## Target strain normal to the plane of Nb (bcc) and the corresponding biaxial strain in the (001) plane

A strain normal to the plane of −2.033 %, within 0.300 %, was sought for Nb (bcc) by varying the biaxial strain in the (001) plane. All runs were performed with EAM in LAMMPS. Calculations can be performed only at the following settings: -3, -1.5, +1.5 and +3 %.

The search was begun at +1.5 %, where −1.501 % was obtained.

Because a crystal that is stretched in a plane usually gets thinner across it, a value that is too high indicates on which side the next setting should lie. Accordingly, +3 % was tried, with a result of −2.892 %. No setting was found to meet the target. Results for +1.5 % and +3 %, which are adjacent among the available settings, enclose −2.033 %, yet both lie outside the tolerance. Linear interpolation places the target near +2.1 %. The closest result, −1.501 %, was obtained for +1.5 %.